This entry searches 13 crystals of space group Pm for a minimum optical phonon frequency of 129.7 cm⁻¹ within 4.0 cm⁻¹. Each candidate is calculated in turn with MACE-MPA-0 in MACE. Earlier calculations provide the bulk modulus for all candidates, as shown here.

| candidate | bulk modulus (GPa) |
|---|---|
| HfSi2GeO8 | 239 |
| Fe3Pd5 | 152 |
| Mg3Zn4CdS8 | 61 |
| MnZn2CdO4 | 114 |
| Zn2BeHgTe4 | 47 |
| Ni3RuSi2Ge2 | 154 |
| Zr4Ti3VSi8 | 147 |
| InFeH2O4 | 120 |
| PdPt3TeSe3 | 86 |
| Ni3Pd2PtSi3 | 166 |
| V3Mn3Si2 | 193 |
| Fe5Ni4Pt3 | 190 |
| Ni7IrSi6Ge2 | 159 |

Earlier results for crystals of space group Pm show that those with a higher bulk modulus mostly have a higher minimum optical phonon frequency. This trend guides the choice of candidates, and it applies only to crystals of space group Pm. Ni3Pd2PtSi3 comes first and gives 68.2 cm⁻¹. Below target, so a higher bulk modulus is needed. HfSi2GeO8, at 239 GPa, gives 131.1 cm⁻¹. The value lies within the tolerance, so this crystal is the answer to the search.